For SiO2 (P6_322), the share of Si replaced by Sn giving a band gap of 2.810 eV within 0.050 eV is located with r2SCAN calculations in VASP 6.6.1. Calculations are available only at 0, 25, 50, 75 and 100 %.

The first run, at 75 %, gives 2.978 eV. This is too high, and one run does not show which way to go, so a second run is made at 100 %. It gives 2.712 eV. No setting meets the tolerance. The target 2.810 eV lies between the results for the neighbouring settings 75 % and 100 %, and neither is close enough. The closest is 100 %, with 2.712 eV. Linear interpolation reaches the target at about 91 %.